For W3MoSe8 (Imm2), the biaxial strain in the (001) plane is varied until the in-plane stress comes to 0.6 GPa within 0.1 GPa. Runs use tblite with GFN1-xTB. Calculations can be run at -1, -0.5, +0.5 and +1 % and at no other settings.

At -0.5 %, the first calculation gives -0.7 GPa. It is known that more stretching needs more tensile stress. As the value so far is too low, +0.5 % is chosen next and yields 0.6 GPa. That is close enough to 0.6 GPa, and no further runs are made.